### Selecting from crystals that contain indium a crystal with a wanted minimum direct gap

Find, among 11 crystals that contain indium, one with a minimum direct gap of 2.70 eV within 0.10 eV. Each candidate is calculated in turn with PBE in GPAW. A separate method, PBEsol, was used to relax the structures first. The candidates, with their known mean atomic mass:

\begin{tabular}{lr}
\hline
candidate & mean atomic mass (u) \\
\hline
GaInN2 (R3m) & 53.1 \\
ScInPN (R3m) & 51.2 \\
AlIn3As2P2 (Pm) & 72.9 \\
HfIn2SiO7 (Cm) & 49.8 \\
In2O3 (C2/c) & 55.5 \\
InCuPI (I2\_12\_12\_1) & 84.1 \\
YAlIn2N4 (Pm) & 50.2 \\
In2Cd3GeO8 (Cm) & 54.8 \\
Ga5InAs3P3 (Pm) & 65.1 \\
ScInO3 (R3) & 41.6 \\
Al3InO6 (R3) & 29.2 \\
\hline
\end{tabular}

Guide: in earlier results for crystals that contain indium, the minimum direct gap is mostly smaller where the mean atomic mass is higher. First, AlIn3As2P2. Its minimum direct gap comes out as 0.55 eV. This is too low, so a crystal with a lower mean atomic mass comes next: HfIn2SiO7, with a mean atomic mass of 49.8 u. It gives 2.76 eV. This is the one looked for. It agrees with 2.70 eV within the tolerance.